Target: a maximum zone-centre phonon frequency without LO shift of 419.32 cm⁻¹, within 30.00 cm⁻¹. Candidates: 11 crystals of three elements. Method: PBEsol in VASP 6.6.1, one calculation per candidate.

From previous calculations, the bulk modulus of every candidate is known. The table lists them.

| candidate | bulk modulus (GPa) |
|---|---|
| LuIn2Ge (P4/mmm) | 72 |
| Ba3SnO (Pm-3m) | 42 |
| YTiGa (P4/nmm) | 80 |
| CuAgRu (P3m1) | 192 |
| Zn2TeS (P-4m2) | 62 |
| Y2GaAg (P4/mmm) | 73 |
| AlInO3 (R3c) | 181 |
| ZnWO4 (P2/c) | 159 |
| ScAl3O6 (R-3) | 180 |
| Ge2SiN4 (spinel) | 261 |
| Zn3CdO4 (Pmm2) | 133 |

Among crystals of three elements, a higher bulk modulus has mostly gone with a higher maximum zone-centre phonon frequency without LO shift in earlier results. That is used here to pick candidates.

The search opens with LuIn2Ge, and the result is 157.18 cm⁻¹. The result is below the target. Moving to a higher bulk modulus, we try Zn3CdO4 (133 GPa), which gives 527.47 cm⁻¹. Above target. Next is YTiGa, chosen for its lower bulk modulus (80 GPa), and it gives 252.14 cm⁻¹. The search ends without a match. Based on the results so far and the rule guiding the search, the wanted crystal should have a bulk modulus between 80 GPa and 133 GPa, but none of the untried candidates falls in that range. The closest result was Zn3CdO4's, at 527.47 cm⁻¹. This took three runs in total.